Calculations with PET-OMAD-S in UPET are used to find the pressure at which Ta3VO10 (Pm) attains a lattice parameter a of 3.823 Å, to within 0.003 Å. Calculations are available only at the settings 0, 2.5, 5 and 10 GPa.

The search begins at 0 GPa, where the result is 3.879 Å.

The value obtained so far is too high. Since pressure usually shortens the lattice parameters, the next run uses 2.5 GPa, which gives 3.860 Å.

Following a straight line through the two latest results leads to about 7.4 GPa. The nearest setting, 5 GPa, produces 3.845 Å.

A straight line through the last two runs reaches the target at about 8.7 GPa. The nearest available setting is 10 GPa, which gives 3.821 Å.

This is within the tolerance, and the search ends after four runs.

All runs described above appear in the table below, in the order of their execution.

```
pressure (GPa)  a (Å)
0               3.879
2.5             3.860
5               3.845
10              3.821
```